Biaxial strain in the (001) plane required for a target maximum atomic spin moment in Mn2SiGe (P2_1)

This entry documents a search for the biaxial strain in the (001) plane at which Mn2SiGe (P2_1) attains a maximum atomic spin moment of 2.86 μB (tolerance 0.01 μB), using HSE06 in the unnamed plane-wave code. Structural relaxation was carried out separately, with PBEsol, before the properties were computed. Calculations are available only at the following settings: -1.6, -0.8, 0, +0.8 and +1.6 %.

At 0 %, the initial calculation yields 2.80 μB. Being too low, the result calls for a second run. With no direction known from one run, +0.8 % is chosen, giving 2.85 μB. The result is close enough to 2.86 μB, so no further runs are needed. The search took two runs.